### Finding a crystal with a given effective hole mass among crystals of space group Amm2

The question is which of 12 crystals of space group Amm2 has an effective hole mass of 1.849 mₑ, within 0.060 mₑ. It is answered by calculating the effective hole mass of the candidates one by one, with PBE in VASP.

The band gap of each candidate is known from earlier calculations and is listed in the following table.

```
candidate      band gap (eV)
Al3BSbAs2P              0.91
KYHf2O6                 4.03
MgCd3S4                 1.46
CsRbCa2Y2Te6            1.43
Al3GaSbAs2P             0.65
K6SbPTe8                0.32
GaTlTeSe                0.53
KScZr2O6                3.39
MgNb2SnO8               2.02
Cs2Y2Cd2Te5Se           1.51
ZnBe3O4                 3.54
CsLaZrHfO6              3.13
```

The choice of candidates can be guided by earlier results for crystals of space group Amm2. In those, the effective hole mass was mostly larger when the band gap was larger.

1. The search is started with MgNb2SnO8. Its effective hole mass comes out as 1.528 mₑ.
2. The value is too low. The next candidate is therefore KScZr2O6, whose band gap of 3.39 eV is larger, and 1.869 mₑ is found for it.

This result lies within the tolerance, and the search among the crystals is stopped here after two runs.